Tuning the minimum direct gap of ZrWO5 (Pm) through the biaxial strain in the (100) plane

Here is our question. At which biaxial strain in the (100) plane does the minimum direct gap of ZrWO5 (Pm) reach 2.7 eV, within 0.1 eV? We answer it with PBEsol calculations in GPAW. Only the following settings can be chosen for a run: -4.5, -3, -1.5 and 0 %.

Let us start with 0 %. The result is 1.1 eV. A result that is too low at the outermost setting leaves only one direction open. The subsequent run therefore used -3 %, for which the value was 2.3 eV. Let us use a straight line through the last two results. It suggests about -4.0 %. The closest setting we can run is -4.5 %. The result there is 2.8 eV. The result is close enough to the target of 2.7 eV. We can stop the search now.

Let us gather all the runs in one place. The table below shows them in the order they were made.

```
strain (%)  minimum direct gap (eV)
0                               1.1
-3                              2.3
-4.5                            2.8
```